### A target Debye temperature among crystals that contain nickel

I look for a Debye temperature of 446.35 K, within 8.00 K, among 15 crystals that contain nickel. The calculations are done with EAM in LAMMPS, one crystal at a time.

For each candidate the mean nearest-neighbour distance is already available from earlier calculations. I list them here.

| candidate | structure | mean nearest-neighbour distance (Å) |
|---|---|---|
| FeCoNi2 | Pmmm | 2.491 |
| Co2Ni2Pd | R-3m | 2.506 |
| CoNi2Pt | R3m | 2.503 |
| CoNi3Pd2 | C2 | 2.585 |
| Co5NiCu2 | P4/mmm | 2.497 |
| CoNiPd2 | Cm | 2.576 |
| NiAg3 | Cu3Au type | 2.820 |
| NiCuAgPd | Cm | 2.655 |
| NiCu2Ag | P2/m | 2.646 |
| Fe2CoNi4Pd | P4/mmm | 2.516 |
| FeCo2Ni | P4/mmm | 2.511 |
| Fe7Ni | Cmmm | 2.472 |
| Ni3Pd | Imm2 | 2.545 |
| Ni3Cu | Cu3Au type | 2.506 |
| Ta8Ni3Pt | I4/m | 2.560 |

I rely on a pattern seen earlier for crystals that contain nickel: those with a larger mean nearest-neighbour distance mostly show a lower Debye temperature.

Starting with CoNi2Pt, I get 317.76 K. The value falls short, so I look for a smaller mean nearest-neighbour distance and pick Fe7Ni, at 2.472 Å. Its result is 442.89 K. This is near enough to 446.35 K, and I take this crystal as the one sought.